Question: which of 11 crystals of space group I-4 has a Young's modulus of 46.4 GPa, within 5.0 GPa? Method: MACE-MPA-0 in MACE 0.3.16, one candidate per run.

Earlier calculations give the volume per atom of each candidate. They are listed below.

```
candidate   volume per atom (Å³)
In2CdS4                   26.973
Ga2CdO4                   15.074
ZrSiGeSnO8                10.583
In2CdSe4                  30.607
Al4Sb2AsP                 25.398
Li2CdSiTe4                31.714
BeTeO4                    14.801
HfSi2SnO8                  9.998
In2CdTe4                  37.135
Pd16SbPI2                 17.242
MgAg2SiSe4                25.870
```

Earlier results for crystals of space group I-4 show that a larger volume per atom mostly goes with a lower Young's modulus. This guides the choice of candidates.

Ga2CdO4 is calculated first. It gives 73.9 GPa. Too high. Pd16SbPI2 is chosen next for its larger volume per atom of 17.242 Å³. The result is 60.4 GPa. The result is above the target. The next candidate should have a larger volume per atom. Al4Sb2AsP, at 25.398 Å³, gives 83.3 GPa. Al4Sb2AsP did not behave as the rule of thumb expects. Its result went further from the target. So the volume per atom alone does not decide. We are too high. A crystal with a larger volume per atom should help. In2CdSe4 has 30.607 Å³ and gives 34.3 GPa. A straight line through the last two results puts the target at a volume per atom of about 29.321 Å³. Of the candidates left, In2CdS4 comes nearest, with 26.973 Å³. It gives 43.0 GPa. The search ends with this crystal, after five runs. Its result is within the tolerance.